# Screening crystals that contain tellurium by band gap

The search looks among 10 crystals that contain tellurium for one with a band gap of 1.19 eV ± 0.05 eV. Candidates are calculated one by one with r2SCAN in VASP. Earlier calculations give the mean nearest-neighbour distance of each candidate, listed below.

```json
[
  {"candidate": "Lu3Sc5Te (P-62m)", "mean nearest-neighbour distance (Å)": 3.111},
  {"candidate": "BaTeF6 (Fdd2)", "mean nearest-neighbour distance (Å)": 2.118},
  {"candidate": "BiSbTe3 (R3m)", "mean nearest-neighbour distance (Å)": 3.068},
  {"candidate": "CuPb2TeO6 (I4/m)", "mean nearest-neighbour distance (Å)": 2.086},
  {"candidate": "Zn6Te2Se3S (P3m1)", "mean nearest-neighbour distance (Å)": 2.458},
  {"candidate": "Mg3TeC (Pm-3m)", "mean nearest-neighbour distance (Å)": 2.419},
  {"candidate": "ZnAg2SiTe4 (I-4)", "mean nearest-neighbour distance (Å)": 2.617},
  {"candidate": "BeTe (NiAs type)", "mean nearest-neighbour distance (Å)": 2.689},
  {"candidate": "CuSbTe2 (R-3m)", "mean nearest-neighbour distance (Å)": 2.889},
  {"candidate": "Cd5HgTe3Se3 (Cm)", "mean nearest-neighbour distance (Å)": 2.705}
]
```

Earlier results for crystals that contain tellurium show that those with a larger mean nearest-neighbour distance mostly have a smaller band gap. This guides the choice of candidates.

The search begins with BiSbTe3, which gives 0.00 eV.

Since the value is below the target, the next candidate has a smaller mean nearest-neighbour distance: Cd5HgTe3Se3 at 2.705 Å, giving 0.31 eV.

Too low. Next is Zn6Te2Se3S, whose mean nearest-neighbour distance is smaller at 2.458 Å. Result: 0.92 eV.

A linear estimate from the last two results points to a mean nearest-neighbour distance near 2.349 Å. The closest remaining candidate is Mg3TeC, at 2.419 Å, with 1.17 eV.

The search ends with Mg3TeC, whose value of 1.17 eV is within tolerance.